For LiBr (rock salt), we look for the share of Br replaced by Cl at which the volume per atom comes to 19.66 Å³ within 0.20 Å³. All runs use PBEsol and are done in VASP. Runs can be done at 0, 25, 50, 75 and 100 %, but not at any setting in between or beyond.

The search begins at 25 %, with a result of 18.96 Å³. The value is below the target, but one run alone cannot tell us which way to move. A second run at 50 % gives 18.08 Å³. From a straight line through the two latest results, the target should be reached at about 5 %. Running at 0 %, the nearest option, gives 19.79 Å³. That is close enough to the target of 19.66 Å³, so the search ends after three runs.